At what biaxial strain in the (100) plane does the mean nearest-neighbour distance of SrTaNb2O6 (Amm2) come to 2.0303 Å, within 0.0010 Å? This is settled by calculations with the unnamed code using r2SCAN. In practice this question can only be addressed at -3, -2, -1 and 0 %, since these are the only settings at which runs are possible.

At 0 %, the initial calculation yields 2.0487 Å. The result so far was too high, and since stretching a crystal usually moves its atoms apart, the next run used -1 %, which gave 2.0390 Å. A linear estimate based on the two latest runs gives roughly -1.9 %, and the calculation at the closest available setting, -2 %, returns 2.0298 Å. This lies within the tolerance, and the search ended there.